Among 16 crystals of four elements, I want the one whose minimum direct gap comes to 1.18 eV within 0.20 eV. The minimum direct gap is calculated with PBE0@PBE in GPAW, candidate by candidate. The structures were relaxed beforehand with r2SCAN+rVV10, not with the method used here. The candidates with their known mean atomic mass:

| candidate | mean atomic mass (u) |
|---|---|
| Sr2GeSnF8 (P4mm) | 43.21 |
| MgHfGe2O5 (P3m1) | 47.56 |
| Ba2TaBiO6 (Pmm2) | 76.06 |
| Ca2GeSnF8 (P4mm) | 35.29 |
| GeSnPb2F8 (P4mm) | 63.14 |
| GeSn2Se3S3 (Cm) | 71.46 |
| GeBi2Sb2Te7 (P3m1) | 135.61 |
| TaPb2BiO6 (Pmm2) | 90.03 |
| Ge4TeSe2S (Pm) | 76.02 |
| Ge2Sn2Te3Se (Pm) | 105.56 |
| TaSn2BiO6 (Pmm2) | 72.33 |
| Ge3SnTeSe3 (Pm) | 87.64 |
| GeBi2Sb2S7 (P3m1) | 79.88 |
| NbPb2BiO6 (Pmm2) | 81.23 |
| LaNbPb2O6 (Pmm2) | 74.22 |
| GeBi2Sb2Se7 (P3m1) | 107.24 |

Earlier results for crystals of four elements show that those with a higher mean atomic mass mostly have a smaller minimum direct gap. I use this to choose the next candidate. For TaSn2BiO6, the first candidate, the minimum direct gap is 3.30 eV. Too high. I switch to a higher mean atomic mass, choosing GeBi2Sb2Se7 at 107.24 u: 1.01 eV. That is the one. I stop here.